Which of 12 sheets that contain zirconium has an ionisation energy of 6.75 eV, within 0.05 eV? The ionisation energy is calculated for one candidate at a time with r2SCAN+D3(BJ) in VASP 6.6.1.

The table lists the band gap of each candidate as obtained in earlier calculations.

| candidate | form | band gap (eV) |
|---|---|---|
| ZrSe3 | single layer | 0.9 |
| ZrHf2Se6 | 2 layers | 0.8 |
| ZrHf2TiSe8 | 2 layers | 0.5 |
| ZrHfS4 | 2 layers | 1.5 |
| ZrMo2O8 | 2 layers | 3.6 |
| Zr3Hf2S10 | 2 layers | 1.5 |
| ZrHf2Se2S4 | 2 layers | 1.2 |
| ZrHfTiS6 | single layer | 1.1 |
| ZrHf3Se3S5 | single layer | 1.1 |
| ZrHfSn2S8 | 2 layers | 1.6 |
| ZrTi2Sn2Se10 | 2 layers | 0.4 |
| ZrSn3Se8 | 2 layers | 0.6 |

For sheets that contain zirconium, earlier results indicate that the ionisation energy mostly rises with the band gap: a larger band gap usually means a higher ionisation energy. This informs the selection. For ZrSe3, the first candidate, the ionisation energy comes out as 5.62 eV. Too low, so the search turns to a larger band gap, choosing ZrHfS4 (1.5 eV), which gives 6.72 eV. This crystal is therefore the one sought, and the search ends.